The question is which pressure brings the lattice parameter a of HfTi2SiO8 (Pmmm) to 2.962 Å, within 0.001 Å. Calculations with LAK in VASP answer it. Runs are available only at 0, 2.5, 5 and 7.5 GPa.

The search begins at 0 GPa, with a result of 2.981 Å. The last result was too high. Given that pressure usually shortens the lattice parameters, 5 GPa is chosen next. It yields 2.968 Å. A straight line through the last two runs reaches the target at about 7.3 GPa. The nearest available setting, 7.5 GPa, gives 2.962 Å. This meets the target. Result: 7.5 GPa, 2.962 Å, after three runs.